## Crystals of space group R3 that contain oxygen: screening by density

The density of 12 crystals of space group R3 that contain oxygen is calculated one candidate at a time, with PET-OMat-S in UPET 0.3.1, until one comes within 0.10 g/cm³ of 5.81 g/cm³. The table below lists each candidate together with its mean atomic mass, which is already known.

| candidate | mean atomic mass (u) |
|---|---|
| MgZnSiGeO6 | 28.6 |
| NiCu2WO6 | 46.6 |
| FeCuGe2O6 | 36.1 |
| Mg2TiSiO6 | 22.1 |
| ScFe2BiO6 | 46.2 |
| Li2IrReO6 | 48.8 |
| VCr2AlO6 | 27.8 |
| Cd2GePbO6 | 60.1 |
| LaTi2SbO6 | 45.2 |
| VAl2BiO6 | 41.0 |
| Cr2BiAsO6 | 48.4 |
| Li2WSnO6 | 41.2 |

Previous results for crystals of space group R3 that contain oxygen show mean atomic mass and density rising together in most cases, those with a higher mean atomic mass having a higher density. This was used to direct the search.

MgZnSiGeO6 is calculated first and gives 4.91 g/cm³. This result is too low, so a crystal with a higher mean atomic mass is taken next: VAl2BiO6, with 41.0 u. It gives 6.41 g/cm³. A linear estimate based on the two most recent results suggests a mean atomic mass near 36.0 u. Calculated next is FeCuGe2O6, the nearest remaining at 36.1 u, giving 5.77 g/cm³. This crystal is therefore the one sought.